# Looking through films with (100) faces that contain nitrogen for a wanted band gap

Aim: among 13 films with (100) faces that contain nitrogen, find one with a band gap of 1.23 eV (tolerance 0.09 eV). Each candidate is calculated in turn with PBEsol, using VASP. Table of mean nearest-neighbour distances for the candidates, taken from earlier calculations:

<table>
<tr><th>candidate</th><th>crystal structure</th><th>film</th><th>mean nearest-neighbour distance (Å)</th></tr>
<tr><td>GaInN2(100)</td><td>Pmn2_1</td><td>10.0 Å</td><td>1.96</td></tr>
<tr><td>Hf4N3(100)</td><td>I4/mmm</td><td>11.2 Å</td><td>2.19</td></tr>
<tr><td>Ga3As2N(100)</td><td>Imm2</td><td>3.7 Å</td><td>2.04</td></tr>
<tr><td>ZrTaN(100)</td><td>P4/nmm</td><td>7.7 Å</td><td>2.12</td></tr>
<tr><td>Ti2Mo2CN3(100)</td><td>Imm2</td><td>7.2 Å</td><td>2.05</td></tr>
<tr><td>GaB2N3(100)</td><td>Imm2</td><td>5.4 Å</td><td>1.56</td></tr>
<tr><td>YSc2InN4(100)</td><td>I4/mmm</td><td>4.6 Å</td><td>2.18</td></tr>
<tr><td>Au4IN(100)</td><td>I-4m2</td><td>7.2 Å</td><td>2.17</td></tr>
<tr><td>YSc3InN5(100)</td><td>–</td><td>10 Å, In at the surface</td><td>2.16</td></tr>
<tr><td>ZnSiN2(100)</td><td>Pna2_1</td><td>7.9 Å</td><td>1.75</td></tr>
<tr><td>Li2CN2(100)</td><td>I4/mmm</td><td>3.7 Å</td><td>1.53</td></tr>
<tr><td>Al2GaP2N(100)</td><td>Imm2</td><td>5.4 Å</td><td>2.12</td></tr>
<tr><td>Sc2Al2InN5(100)</td><td>C2/m</td><td>8.8 Å</td><td>2.01</td></tr>
</table>

In earlier results for films with (100) faces that contain nitrogen, a smaller band gap was mostly found together with a larger mean nearest-neighbour distance. This steers the choice.

Run 1: Li2CN2(100), with a band gap of 3.62 eV. Too high, so next a crystal with a larger mean nearest-neighbour distance: Ga3As2N(100) (mean nearest-neighbour distance 2.04 Å), which gives 1.89 eV. Going to a larger mean nearest-neighbour distance because the value is too high: YSc2InN4(100), mean nearest-neighbour distance 2.18 Å, result 1.19 eV. Match found: this is the crystal that was looked for. Search closed.